# Finding the volume per atom that gives Fe (Pm-3m) the wanted pressure

Using VASP 6.6.1 with PBEsol, I searched for the volume per atom at which the pressure of Fe (Pm-3m) comes to 0 GPa, within 2 GPa. The settings we could run are 10.294, 10.742, 11.189 and 12.532 Å³. Nothing in between was computed.

Run 1 at 12.532 Å³ comes out at −21 GPa.

The value so far is too low. Since a smaller volume means a higher pressure, the next run goes to 10.742 Å³, which gives 10 GPa.

A straight line through the last two runs reaches the target at about 11.32 Å³. The nearest available setting is 11.189 Å³, which gives −1 GPa.

Close enough to the target of 0 GPa. Done after three runs.